**Sifting through crystals of space group C2/m for a given formation energy**

Among 10 crystals of space group C2/m, the aim is one with a formation energy of -0.738 eV/atom, give or take 0.070 eV/atom. The formation energy is calculated with PBEsol in Quantum ESPRESSO for one candidate after another. Each candidate comes with a known mean atomic mass, shown in the following table.

<table>
<tr><th>candidate</th><th>mean atomic mass (u)</th></tr>
<tr><td>CrAuO2</td><td>70.24</td></tr>
<tr><td>LaCoSb3</td><td>112.62</td></tr>
<tr><td>TaNbC2</td><td>74.47</td></tr>
<tr><td>Li4BrCl3</td><td>26.75</td></tr>
<tr><td>Mg3Zn2Se5</td><td>59.85</td></tr>
<tr><td>LiVPO5</td><td>21.11</td></tr>
<tr><td>Zr4Ti3N7</td><td>43.32</td></tr>
<tr><td>Sc2Ti2O7</td><td>27.06</td></tr>
<tr><td>HfW3O8</td><td>71.50</td></tr>
<tr><td>TiTa2VC4</td><td>63.59</td></tr>
</table>

A useful pattern holds for crystals of space group C2/m in earlier results: a higher mean atomic mass mostly comes with a higher formation energy.

1. To begin, Sc2Ti2O7 is calculated. Its formation energy is -3.378 eV/atom.
2. Below the target, then. Next in line is LaCoSb3, chosen for its higher mean atomic mass of 112.62 u, and it gives -0.407 eV/atom.
3. Above the target, then. Next in line is TaNbC2, chosen for its lower mean atomic mass of 74.47 u, and it gives -0.667 eV/atom.
4. Joining the last two results with a straight line points to a mean atomic mass of roughly 64.05 u. That makes TiTa2VC4, with 63.59 u, the next choice. It returns -0.710 eV/atom.

This is the crystal the search was looking for, found after four runs.